It is to be determined at which biaxial strain in the (111) plane the strain normal to the plane of MgO (rock salt) reaches 0.793 %, within 0.080 %. This is answered by calculations with PET-OMAD-S in UPET. The available settings are limited to -2.4, -1.2, +1.2 and +2.4 %, and no runs are possible at other values.

The initial setting is +2.4 %, for which the calculation gives -0.796 %.

Because a crystal that is stretched in a plane usually gets thinner across it and the current value is too low, +1.2 % is chosen for the next run. It yields -0.429 %.

A linear estimate places the target at about -2.8 %. Since -2.4 % is the nearest setting available, the next run is made there, with a result of 0.818 %.

The search therefore ends, the target of 0.793 % having been reached within the tolerance after three runs.